Among 12 crystals that contain gallium, we seek a Debye temperature of 219.3 K, allowing a deviation of 10.0 K. Calculations with PET-MAD-S 1.6 in UPET proceed one candidate at a time.

The starting point is the mean nearest-neighbour distance of each candidate, which earlier calculations supply as follows.

```
candidate,structure,mean nearest-neighbour distance (Å)
GaIn3Sb3As,Pmm2,2.71
AlGa4Sb5,R3m,2.66
GaIn3Sb4,Pmm2,2.75
Ga5Sb2As2P,Imm2,2.46
Ga5AsN4,Cm,2.00
GaIn2As2P,P3m1,2.51
GaIn3SbP3,Pm,2.51
GaP,zinc blende,2.36
Al2Ga2InN5,Imm2,1.95
Ga4Te2SeS3,Cm,2.37
GaAs,rock salt,2.66
Y2ScGaN4,P2/m,2.26
```

The choice of the next candidate follows a trend seen in earlier results for crystals that contain gallium: a larger mean nearest-neighbour distance mostly comes with a lower Debye temperature. A first calculation, for Ga5Sb2As2P, returns 305.6 K. This result is too high, so we turn to a crystal with a larger mean nearest-neighbour distance: AlGa4Sb5, whose mean nearest-neighbour distance is 2.66 Å. It gives 248.5 K. Since the result exceeds the target, the next candidate has a larger mean nearest-neighbour distance. We take GaIn3Sb3As (2.71 Å) and find 217.0 K. Here the result agrees with the target of 219.3 K, which identifies this crystal as the one sought.